Our aim was to tune the biaxial strain in the (010) plane until the effective hole mass of WMoO6 (Pmn2_1) came within 0.009 mₑ of 1.726 mₑ. All runs were done in VASP with r2SCAN+rVV10. The calculations could be done at -1, 0, +1 and +2 % only.

The first run, at 0 %, gives 1.749 mₑ. This is too high, and one run cannot tell us which way to go, so we tried +1 % next. It gives 1.794 mₑ. This moved away from the target, so the next run is on the other side, at -1 %: 1.726 mₑ. This meets the target of 1.726 mₑ within the tolerance, which ends the search.